At which biaxial strain in the (001) plane does the band gap of Sc5InN6 (Cmmm) come to 0.22 eV, within 0.01 eV? We answer this with PBE calculations in CP2K. Structures come from an earlier relaxation with PBEsol. Calculations can be run at -3, -2, -1 and 0 % and at no other settings.

We start at 0 % and obtain 0.32 eV. Result of the first run: too high, at the end of the range of settings. The search therefore continues on the one remaining side, with −1 %, which gives 0.31 eV.

The change went the right way but not far enough. Moving on to −3 % gives 0.22 eV. The target, 0.22 eV, is met within tolerance. Search complete.